For SiGeSn2O8 (Cmm2), the biaxial strain in the (010) plane that brings the mean nearest-neighbour distance to 1.8862 Å within 0.0020 Å was sought through calculations with SevenNet-0 in SevenNet 0.13.0. The settings available for the runs are limited to -3.6, -2.4, -1.2 and 0 %.

The search was begun at -3.6 %, where 1.8515 Å was obtained. The result up to this point was too low. This, together with the fact that stretching a crystal usually moves its atoms apart, led to -2.4 % being calculated next, and 1.8656 Å was obtained.

By a linear estimate, the target is reached at about -0.6 %. The run at the nearest setting, -1.2 %, yielded 1.8787 Å. According to a straight line through the two latest results, the target lies at about -0.5 %. At 0 %, the nearest possible setting, 1.8905 Å was obtained. No setting was found to meet the target. Results for -1.2 % and 0 %, which are adjacent among the available settings, enclose 1.8862 Å, yet both lie outside the tolerance. Linear interpolation places the target near -0.4 %. The closest result, 1.8905 Å, was obtained for 0 %.